A search of crystals that contain strontium for a given minimum direct gap

Which of the 12 crystals that contain strontium has a minimum direct gap of 6.77 eV? A result within 0.10 eV is accepted, and the minimum direct gap is obtained for each candidate separately from PBE calculations in VASP.

The following values of the formation energy are available from earlier calculations.

```
candidate     structure  formation energy (eV/atom)
Sr2SnS4            Ama2                      -1.396
Sr3MgPtO6          R-3c                      -2.270
Sr2InAgO4        P4/mmm                      -1.792
NaSrLaWO6         F-43m                      -2.580
Sr2PdO3            Immm                      -2.068
BaSrF4           Pmn2_1                      -3.846
Cs2Sr2Br3Cl3      P-4m2                      -2.205
Ba2SrTi3O9           Cm                      -3.138
BaSr2Ti3O9        P-3m1                      -3.131
SrZr2PbO6         I-42m                      -2.901
BaSrZr2O6          Cmcm                      -3.310
SrCaNCl             R3m                      -1.493
```

Among crystals that contain strontium, a higher formation energy has mostly been found to go with a smaller minimum direct gap. The choice of candidates is guided accordingly.

The first candidate chosen is BaSrZr2O6. Its minimum direct gap is calculated as 3.43 eV. A value below the target calls for a crystal with a lower formation energy. The choice falls on BaSrF4 (-3.846 eV/atom), which yields 6.79 eV. This crystal is therefore the one sought, and the search is ended.